At which biaxial strain in the (110) plane does the volume per atom of MgZn4O5 (I-4m2) come to 11.938 Å³, within 0.006 Å³? We answer this with PBEsol runs in VASP 6.6.1. We can run the calculations only at 0, +1, +2 and +3 %.

At 0 % the calculation returns 11.845 Å³. The current value is too low. Because stretching a crystal usually gives it more volume, the search continues with +1 % and gets 11.897 Å³.

From the last two runs a straight line gives roughly +1.8 %. We take +2 % as the nearest setting. Result: 11.937 Å³. This is within the tolerance, so the search stops here.